### Looking through crystals of space group C2/c for a given Debye temperature

We search 13 crystals of space group C2/c for a Debye temperature of 295 K, within 10 K, calculating one candidate at a time with SevenNet-l3i5 in SevenNet 0.13.0. Earlier calculations already give the volume per atom of each candidate, so we list them here.

| candidate | volume per atom (Å³) |
|---|---|
| MgTeH2O5 | 12.41 |
| GdNbSe4 | 25.62 |
| CaCdSi2O6 | 12.74 |
| SbAsO5 | 14.01 |
| CdCoO3 | 11.63 |
| YTaS4 | 22.02 |
| LuYSi2O7 | 13.06 |
| BaS2 | 30.42 |
| LaYSi2O7 | 14.22 |
| ZrHf3O8 | 11.40 |
| CsAlS2 | 32.74 |
| MgZnGe2O6 | 11.65 |
| Fe5B2 | 9.61 |

Here the volume per atom helps us. For crystals of space group C2/c, earlier results show that a larger volume per atom mostly means a lower Debye temperature, so we pick candidates accordingly. We begin with LaYSi2O7 and get 447 K. Since we're above the target, we try GdNbSe4, with its larger volume per atom of 25.62 Å³. It gives 196 K. We take a linear estimate through the last two results: a volume per atom of about 21.12 Å³. The best match left is YTaS4, at 22.02 Å³, which gives 281 K. The target is 295 K, and the results plus the guiding rule place the wanted volume per atom somewhere between 14.22 Å³ and 22.02 Å³. When we check the candidates we have not run yet, none of them has a volume per atom in that band. The search therefore ends here, with YTaS4 closest at 281 K.